**Searching crystals that contain molybdenum for a target density**

The aim is to find, among 12 crystals that contain molybdenum, one with a density of 7.5 g/cm³, within a tolerance of 0.2 g/cm³. The calculations use MACE-MPA-0 in MACE 0.3.16 and are done one candidate at a time.

The mean atomic mass of each candidate is already known and is listed below.

| candidate | structure | mean atomic mass (u) |
|---|---|---|
| W2MoN3 | R32 | 84.3 |
| TiMoSiC | P6_3mc | 46.0 |
| NiCuPtMo9 | P4mm | 98.4 |
| YTaWMo3 | R3m | 123.6 |
| TiCo8Mo3 | P-4m2 | 67.3 |
| TiMo3 | Pm-3n | 83.9 |
| CrMoB4 | Immm | 31.9 |
| FeMo4Se8 | F-43m | 82.4 |
| MoC | P6_3mc | 54.0 |
| MoTe2O9 | P4/mmm | 41.3 |
| Hf2Mo3N5 | I4/mmm | 71.5 |
| RuMoN | I-4m2 | 70.3 |

We rely on a trend seen in earlier results for crystals that contain molybdenum. Those with a higher mean atomic mass mostly have a higher density.

The search begins with RuMoN, and the result is 10.0 g/cm³.

The value is too high, which points to a lower mean atomic mass. The next choice, TiMoSiC at 46.0 u, yields 6.0 g/cm³.

Drawing a straight line through the last two results, we expect the target near a mean atomic mass of 55.1 u. MoC, with 54.0 u, is the nearest remaining candidate and gives 7.6 g/cm³.

That matches the target of 7.5 g/cm³, so this crystal is the one sought.